## Finding a crystal with a target electron affinity among films with (001) faces

Among 11 films with (001) faces, find one with an electron affinity of 4.46 eV (tolerance 0.20 eV). Calculations: SCAN in VASP 6.6.1, one candidate per run. Relaxation was done separately, with PBEsol. Here are the candidates with their band gap, taken from earlier calculations:

```
candidate,crystal structure,film,band gap (eV)
KF(001),rock salt,21.2 Å,6.1
NaCl(001),rock salt,11.2 Å,5.9
TaAlTeO3(001),–,"10 Å, Te at the surface",0.2
YNbO4(001),P2/c,5.3 Å,4.6
GeO2(001),rutile,8.7 Å,1.1
YN(001),–,"15 Å, Y at the surface",0.5
ZrO2(001),–,"8 Å, O at the surface",4.4
MgTa2O6(001),P4_2/mnm,18.4 Å,3.1
NaF(001),rock salt,11.6 Å,6.6
LiBr(001),rock salt,10.8 Å,5.8
PtP2(001),Pa-3,11.4 Å,0.4
```

Going by past results for films with (001) faces, those with a larger band gap mostly show a smaller electron affinity, and the candidate is chosen accordingly. First up: LiBr(001), giving 1.13 eV. Fell short. Next, YN(001), whose band gap is smaller at 0.5 eV, gives 2.84 eV. As the value fell short of the target, TaAlTeO3(001), whose band gap is smaller at 0.2 eV, was calculated next and gave 4.33 eV. This crystal fits, so the search stops.